I looked for the share of Ga replaced by Al at which Ga4GeSb2Te (I-42m) has a lattice parameter a of 6.082 Å, within 0.002 Å. The runs used r2SCAN in the unnamed plane-wave code. The calculations can only be done at 0, 25, 50, 75 and 100 %, so those are the values to pick from.

First I tried 0 %. The result was 6.051 Å. The first run used a setting at one end of the range, and its value was too low. So only settings on one side are left. Next I tried 25 %. It gives 6.061 Å. A straight line through the last two runs reaches the target at about 78 %. The nearest available setting is 75 %. It gave 6.078 Å. The step helped but fell short. So I went further, to 100 %. That gave 6.083 Å. This lies within the tolerance of the target. The search took four runs. Between the runs, an interpolation puts exactly 6.082 Å near 95.0 %.